**Locating the biaxial strain in its plane at which PtTe2 (single layer) reaches a target electron affinity**

PtTe2 (single layer): the biaxial strain in its plane is sought at which the electron affinity equals 4.294 eV within 0.008 eV. Runs use optB88-vdW in CP2K 2026.2. The available settings are limited to 0, +1, +2 and +4 %.

Run 1 at 0 % yields 4.129 eV.

The first run used the setting at one end of the range, and its value came out too low. That leaves only the settings on one side, so +1 % is tried next. It gives 4.151 eV.

Right direction, too short a step. The next run, at +2 %, gives 4.197 eV.

From a straight line through the two latest results, the target is expected near +4.1 %. At +4 %, the nearest setting available, the result is 4.294 eV.

This is within tolerance. The search ends.

The table gives every run in chronological order.

```
strain (%)  electron affinity (eV)
0                            4.129
1                            4.151
2                            4.197
4                            4.294
```